Which of these 17 crystals that contain potassium has a band gap of 3.654 eV, within 0.100 eV? We find out by running PBE in CP2K on one candidate at a time.

Here is the formation energy for each candidate, taken from earlier calculations.

| candidate | structure | formation energy (eV/atom) |
|---|---|---|
| K2Na2Pb2PN3 | Fmm2 | 0.39 |
| K2SnPbCl6 | P4/mmm | −1.44 |
| KLaTaInO6 | P4mm | −2.54 |
| KCrP2O7 | C2 | −2.18 |
| K2LaAlTe4 | C2/m | −1.03 |
| K2NbBiO6 | Fm-3m | −1.67 |
| K2ZnTe2 | Ibam | −0.94 |
| KNaPbN2 | P-4m2 | 0.52 |
| KNiS2 | C2/c | −0.64 |
| KNbO3 | R3m | −2.51 |
| KScTi2O6 | P4/mmm | −2.80 |
| K6CdCl8 | Fm-3m | −1.87 |
| KLiTa2O6 | Cmmm | −2.70 |
| KLaHf2O6 | Pmm2 | −3.33 |
| KPd2O3 | R-3m | −0.79 |
| K3NaTa2Nb2O12 | P-4m2 | −2.61 |
| KLaZr2O6 | P4/mmm | −3.18 |

Here the formation energy helps us. For crystals that contain potassium, earlier results show that a higher formation energy mostly means a smaller band gap, so we pick candidates accordingly. We start with KPd2O3, and its band gap comes out at 0.215 eV. Too low. We move to a lower formation energy and take KLaHf2O6, whose formation energy is −3.33 eV/atom. It gives 3.603 eV. Here we find it: this is the crystal we are after.